**Setting the lattice parameter c of YGa2InN4 (Pmmm) by adjusting the pressure**

The task is to find the pressure at which YGa2InN4 (Pmmm) has a lattice parameter c of 6.348 Å, to within 0.007 Å. The lattice parameter c is calculated with PBEsol in VASP 6.6.1. Only the settings 0, 5, 10 and 15 GPa are available for the runs, so the answer has to be one of these.

We start at 5 GPa. The result is 6.298 Å.

The value so far is too low. Since pressure usually shortens the lattice parameters, the next setting to try is 0 GPa, which gives 6.352 Å. This meets the target of 6.348 Å within the tolerance, and the search ends.